Sought is the crystal among 14 crystals of two elements with a shear modulus of 29.3 GPa, within 6.0 GPa. The shear modulus is calculated one candidate at a time with BLYP in SIESTA. From previous calculations, the mean nearest-neighbour distance is available for each candidate. These values are given below.

| candidate | mean nearest-neighbour distance (Å) |
|---|---|
| AlNi (CsCl type) | 2.54 |
| ZrN (rock salt) | 2.33 |
| ScN (rock salt) | 2.28 |
| AlN (wurtzite) | 1.92 |
| YAu (CsCl type) | 3.14 |
| CoRu (NiAs type) | 2.61 |
| MgF2 (fluorite) | 2.18 |
| CaF2 (fluorite) | 2.41 |
| AlN (rock salt) | 2.06 |
| TiN (rock salt) | 2.15 |
| Si3N4 (P6_3/m) | 1.76 |
| SrF2 (fluorite) | 2.56 |
| VIr (P4/mmm) | 2.71 |
| NbN (rock salt) | 2.24 |

The choice is guided by a trend seen in earlier results for crystals of two elements: as the mean nearest-neighbour distance rises, the shear modulus mostly falls. The search starts with MgF2, for which 48.2 GPa is obtained. Since the value is too high, ScN is calculated next for its larger mean nearest-neighbour distance of 2.28 Å. The result is 146.6 GPa. ScN does not follow the rule of thumb, as its result moved away from the target. The mean nearest-neighbour distance thus does not account for everything, and the search is continued. Since the value is too high, YAu is calculated next for its larger mean nearest-neighbour distance of 3.14 Å. The result is 29.4 GPa. The search among the crystals ends here, since this one fulfils the condition.